The task is to find, among 13 crystals of three elements, one whose minimum direct gap equals 1.01 eV within 0.10 eV. Each candidate is calculated in turn with VASP 6.6.1 at the revTPSS level. The crystal structures were relaxed beforehand with PBEsol.

For each candidate, the mean atomic mass is available in advance, as shown below.

| candidate | structure | mean atomic mass (u) |
|---|---|---|
| SnPbTe2 | P4/nmm | 145 |
| Cd2TeSe | P3m1 | 108 |
| HfTiO4 | Pc | 48 |
| Si3GeO8 | P3m1 | 24 |
| CaSeO4 | F-43m | 31 |
| Cd2TeSe | P-4m2 | 108 |
| AlIn2Sb3 | Imm2 | 104 |
| PbTiO3 | cubic perovskite | 61 |
| Ga5As4P | R3m | 68 |
| MgZnO2 | Pmn2_1 | 30 |
| HfSnS4 | Pmmn | 71 |
| TaInO4 | P-4m2 | 60 |
| Li8PbO6 | R-3 | 24 |

Among crystals of three elements, those with a higher mean atomic mass have mostly been found to have a smaller minimum direct gap. The choice is guided accordingly.

The first candidate is Li8PbO6, and its minimum direct gap comes out as 2.82 eV. As the value lies above the target, HfSnS4 is selected, having a higher mean atomic mass of 71 u. It gives 1.03 eV. The search is ended here, since this crystal is the one sought. It was found after two runs.